For ZrTa2C3 (P-3m1), we look for the strain along [0001] under uniaxial stress giving a volume per atom of 11.53 Å³, accepting results within 0.01 Å³. The calculations use PBEsol in SIESTA. The permitted settings are fixed at 0, +0.8, +1.6 and +2.4 %, and no other values can be requested.

Starting at 0 % gives a value of 11.49 Å³. At this point the result is too low. It is known that stretching a crystal usually gives it more volume, so the search moves to +1.6 %, obtaining 11.57 Å³. The last two runs, joined by a straight line, point to about +0.80 %. Running at the nearest available setting, +0.8 %, gives 11.53 Å³. That is within the tolerance of the target value, and no further runs are needed.